Calculations with PBE in GPAW search 13 crystals that contain oxygen for a density of 8.385 g/cm³, within 0.100 g/cm³. One candidate is calculated at a time.

The table below gives the known mean atomic mass of every candidate.

| candidate | mean atomic mass (u) |
|---|---|
| La2AlCoO6 (P4/mmm) | 45.97 |
| Sr2ZrHfO6 (P4/mmm) | 54.09 |
| SrSn2PbO6 (Pmm2) | 62.82 |
| YScO3 (P3m1) | 36.37 |
| Ba2ZrHfO6 (P4/mmm) | 64.04 |
| Na3AuO (Pm-3m) | 56.39 |
| Ba2SrZrTi2O9 (Cmmm) | 46.22 |
| LaCe2O3 (P-3m1) | 77.86 |
| YAlO3 (cubic perovskite) | 32.78 |
| La2YScO6 (P3m1) | 50.77 |
| InAuO (Cmme) | 109.26 |
| Sr2TiTaO6 (Fm-3m) | 50.01 |
| Cd2SnO4 (Pbam) | 58.22 |

Earlier results for crystals that contain oxygen show that those with a higher mean atomic mass mostly have a higher density. This trend guided the choice of candidates. First, YAlO3 is tried. It gives a density of 5.294 g/cm³. This falls short of the target. LaCe2O3 is chosen next, since its mean atomic mass of 77.86 u is higher. The result is 8.038 g/cm³. This lies below the target. A higher mean atomic mass is needed. InAuO has 109.26 u and gives 8.426 g/cm³. The search ends with InAuO. Its value of 8.426 g/cm³ meets the target.